The search covers 9 crystals that contain silicon. Band gap is calculated successively with r2SCAN in the unnamed code until a value within 0.1 eV of 2.3 eV is found. Values of the mean nearest-neighbour distance, known from earlier calculations, are:

| candidate | structure | mean nearest-neighbour distance (Å) |
|---|---|---|
| Si4GeC3 | Amm2 | 1.9576 |
| MgCo6Si2Ge4 | P-6m2 | 2.3864 |
| Si2GeSnO8 | Cmmm | 1.8188 |
| SiGeSnO6 | P1 | 1.6953 |
| SiSn | P-6m2 | 2.4867 |
| Ti2SiN | P6_3/mmc | 2.2257 |
| VMoSi4 | Cmme | 2.5539 |
| Si7GeC8 | Pm | 1.8872 |
| Si3Ge4Sn | P-43m | 2.4459 |

Among crystals that contain silicon, a larger mean nearest-neighbour distance has mostly gone with a smaller band gap in earlier results, and the search uses this.

For VMoSi4, the first candidate, the calculation gives 0.0 eV.

The value is too low. Si4GeC3, whose mean nearest-neighbour distance is smaller at 1.9576 Å, is calculated next and gives 0.0 eV.

Since the value is below the target, Si2GeSnO8 is chosen for its smaller mean nearest-neighbour distance (1.8188 Å). Result: 3.5 eV.

Fitting a straight line to the last two points gives a mean nearest-neighbour distance of about 1.8664 Å. Si7GeC8, at 1.8872 Å, is the nearest match left. It yields 2.4 eV.

The crystal sought has been found, after four runs.